Here we want to know what strain along [001] under uniaxial stress brings the volume per atom of ZnS (zinc blende) to 20.137 Å³, within a tolerance of 0.009 Å³. Each step is a calculation with PBE using VASP 6.6.1. Before you choose, check which settings are available. The calculations exist only for -1.6, -0.8, 0, +0.8 and +1.6 %.

At +0.8 %, the first run comes out at 20.223 Å³. So far the value is too high. Since stretching a crystal usually gives it more volume, the next setting should lie on the side this points to, so we try -0.8 %. It gives 20.135 Å³. We are now within the tolerance, which ends the search after two runs. For a finer answer, interpolation between the runs puts exactly 20.137 Å³ at roughly -0.764 %.